The aim is to find the biaxial strain in the (0001) plane that brings the strain normal to the plane of NiCu3 (R-3m) to 0.616 %, within 0.060 %. Each run is an MEAM calculation in LAMMPS. For reference, the available settings are -1, -0.5, +0.5 and +1 %, and no others.

At +0.5 %, the first calculation yields -0.339 %.

It is known that a crystal that is stretched in a plane usually gets thinner across it. With the current value too low, the next setting to try is -1 %, which yields 0.611 %. That is close enough to the target of 0.616 %, and the search stops here.